## Matching of a target longitudinal speed of sound within a set of crystals of space group Imm2

Which of 14 crystals of space group Imm2 has a longitudinal speed of sound of 4.8 km/s, to within 0.2 km/s, is determined by calculating one candidate after another with SevenNet-0 in SevenNet 0.13.0.

Known values of the mean atomic mass are collected for every candidate in the table below.

| candidate | mean atomic mass (u) |
|---|---|
| AlGa3InP5 | 51 |
| Al2B3Sb5 | 70 |
| TiNbO4 | 34 |
| Hf2Ti2NbC5 | 61 |
| In3AsPN | 77 |
| Ga2InSb3 | 103 |
| AlGa3InAs5 | 73 |
| Ta3AsP2 | 113 |
| ScAu7Pt | 180 |
| Nb2CN | 53 |
| Nb2CO | 53 |
| HfSiGeSnO8 | 44 |
| AlGa3InN5 | 42 |
| In5AsP4 | 77 |

Among crystals of space group Imm2, earlier results indicate that the longitudinal speed of sound is mostly lower where the mean atomic mass is higher. This trend was used in selecting candidates.

The search is started with AlGa3InP5, which gives 5.4 km/s. A crystal with a higher mean atomic mass is required because the result lies above the target. Hf2Ti2NbC5, with a mean atomic mass of 61 u, is calculated next and gives 7.2 km/s. The result for Hf2Ti2NbC5 moved away from the target, contrary to the rule of thumb, so the mean atomic mass alone does not determine the outcome. The search is continued. Since the value is too high, the search moves to a higher mean atomic mass. For Ta3AsP2, with 113 u, 4.8 km/s is obtained. This crystal is thus the one sought, and no further candidates were calculated. In total, three runs were made.